This section determines the pressure at which BaSnSO2 (P4/mmm) attains a mean nearest-neighbour distance of 2.366 Å, with a tolerance of 0.003 Å. All runs use PBE+D3 in CP2K. Calculations can be run only at the settings 0, 2, 4 and 8 GPa.

A first calculation at 0 GPa gives 2.398 Å. At this stage the value is too high. Because pressure usually brings the atoms closer together, the search moves to 2 GPa. The result is 2.381 Å. A straight line through the last two runs reaches the target at about 3.8 GPa. The nearest available setting is 4 GPa, and it gives 2.365 Å. The result falls within the tolerance around the target. The search is complete after three runs.